This page tracks a search for the pressure that brings the lattice parameter c of SnSiO4 (Pmmm) to 6.352 Å within 0.008 Å, with each run done in LAMMPS at the rigid-ion Morse level. The settings open to us are 0, 5, 10 and 20 GPa, and no runs are possible in between.

A first run at 10 GPa comes out at 6.418 Å. Our current value is too high. Physics points the way here: pressure usually shortens the lattice parameters. Following that, we moved to 20 GPa and obtained 6.350 Å. The result is within the tolerance, which completes the search after two runs.